## Selecting from films that contain niobium by work function

Runs with PBEsol in Quantum ESPRESSO are used to find a crystal with a work function of 2.58 eV, within 0.07 eV. There are 15 films that contain niobium to choose from, and they are calculated one at a time.

For each candidate, the mean nearest-neighbour distance is already known from previous calculations. The table collects these values.

| candidate | crystal structure | film | mean nearest-neighbour distance (Å) |
|---|---|---|---|
| TiNbCN(11-20) | P3m1 | 5.9 Å | 2.03 |
| NbO2(001) | C2/m | 6.3 Å | 1.94 |
| TaNbC(11-20) | P3m1 | 6.2 Å | 2.10 |
| Nb2C(100) | Pnma | 10.9 Å | 2.14 |
| NbCu(11-20) | NiAs type | 6.0 Å | 2.42 |
| NbWO4(010) | Cmmm | 10.5 Å | 1.96 |
| Nb2W4Mo3(001) | – | 14 Å, Nb at the surface | 2.71 |
| Nb2PC(11-20) | P6_3/mmc | 6.5 Å | 2.22 |
| KLaNb2O6(100) | I-42m | 8.5 Å | 2.07 |
| TaNbB2(010) | Amm2 | 6.5 Å | 2.06 |
| NbCoPb(110) | half-Heusler | 4.2 Å | 2.41 |
| NbMnAs2(11-20) | P-3m1 | 5.1 Å | 2.44 |
| TaNb2Ru9(0001) | P-3m1 | 6.7 Å | 2.65 |
| NbVSe4(100) | Cmmm | 13.0 Å | 2.45 |
| NbPd3(100) | I4/mmm | 7.8 Å | 2.65 |

Within films that contain niobium, the work function is mostly larger where the mean nearest-neighbour distance is larger. This rule from earlier results directs the search.

The first candidate is TiNbCN(11-20). Its work function comes out as 3.71 eV.

The target is lower than this. A smaller mean nearest-neighbour distance is needed. NbO2(001), with 1.94 Å, yields 2.54 eV.

The result matches the target of 2.58 eV within the tolerance. The search ends with this crystal.